The search covers 12 crystals of space group P3m1, with the goal of an elastic constant C13 of 29 GPa to within 3 GPa. Candidates are calculated one by one with PET-MAD-S 1.6 as implemented in UPET. The following table summarizes the mean nearest-neighbour distance of the candidates, as obtained in earlier calculations.

```
candidate	mean nearest-neighbour distance (Å)
Ge2SnPb5C4	2.42
Cd2SiGeN4	1.88
Ga2InBi3	2.78
ScAlP2	2.42
CdHgTeSe	2.72
Al3PN2	1.96
Zn2CdHgS4	2.41
Nb2VCN2	2.17
ZrSi2C3	1.93
Mg2HgTe2S	2.67
ZrWMo4N6	2.17
CaAlAs	2.70
```

In earlier results for crystals of space group P3m1, those with a larger mean nearest-neighbour distance mostly had a lower elastic constant C13. The search relies on this trend when choosing candidates.

The calculation for CaAlAs, the first candidate, gives 33 GPa. The value exceeds the target. The next choice is CdHgTeSe, which has a larger mean nearest-neighbour distance of 2.72 Å, and the calculation gives 28 GPa. This is close enough to the target of 29 GPa, and the search among the crystals ends here.